## The mean nearest-neighbour distance of TaNbP2 (Cm) as a function of the pressure

Calculations with PBE in GPAW are used to find a pressure for TaNbP2 (Cm). At that setting, the mean nearest-neighbour distance should equal 2.493 Å within 0.002 Å. Only the settings 0, 3, 6 and 12 GPa can be computed. Values between them are not available.

The first run, at 0 GPa, gives 2.538 Å. So far the result is too high. It is known that pressure usually brings the atoms closer together. The search therefore moves to 3 GPa. The value there is 2.525 Å.

A straight line through the two latest results suggests about 10.4 GPa. Since 12 GPa is the nearest setting, we run there. It gives 2.492 Å. The target of 2.493 Å is thus met. The search required three runs.